Among 11 crystals that contain magnesium, one with a minimum direct gap of 2.0 eV (tolerance 0.2 eV) is sought. Candidates are calculated one after the other with r2SCAN+D3(BJ) in VASP.

Earlier calculations provide the formation energy for every candidate, as summarised below.

```
candidate,formation energy (eV/atom)
Mg2PBr (R3m),-0.940
MgSiN2 (P-6m2),0.346
MgS (rock salt),-1.769
Mg2In2Te2Se3 (P-3m1),-0.915
MgCl2 (R-3m),-2.207
MgSn5O6 (P4mm),-1.599
Mg2AsCl (P3m1),-1.233
Mg3P2 (P-3m1),-0.798
MgGeN2 (P3m1),-0.595
MgI2 (CdI2 type),-1.471
Mg3Bi2S2Cl8 (C2/m),-1.406
```

For crystals that contain magnesium, previous results indicate that the minimum direct gap is mostly smaller where the formation energy is higher. This trend is used to choose candidates.

The first candidate is MgSiN2, and its minimum direct gap comes out as 1.3 eV. This is too low, so a crystal with a lower formation energy is next: MgGeN2, whose formation energy is -0.595 eV/atom. It gives 0.6 eV. Against expectation, the result for MgGeN2 is further off. The formation energy is only a rough guide, and the search proceeds. To bring the value up, we go to a lower formation energy. The candidate Mg2AsCl, at -1.233 eV/atom, gives 1.9 eV. This is the crystal that was looked for, so the search ends here.